The question here is at which pressure the lattice parameter a of W2Si3Ge (Imma) reaches 4.585 Å, within 0.002 Å. We answer it with PBE calculations in GPAW. The settings we can run are 0, 1.5, 3 and 6 GPa, and those are the only ones available to us.

We begin at 0 GPa, which gives 4.609 Å. The value so far is too high. We know that pressure usually shortens the lattice parameters, so the next setting should be on the side this points to. That is 3 GPa, and it gives 4.586 Å. This result is close enough to the target of 4.585 Å, which ends the search.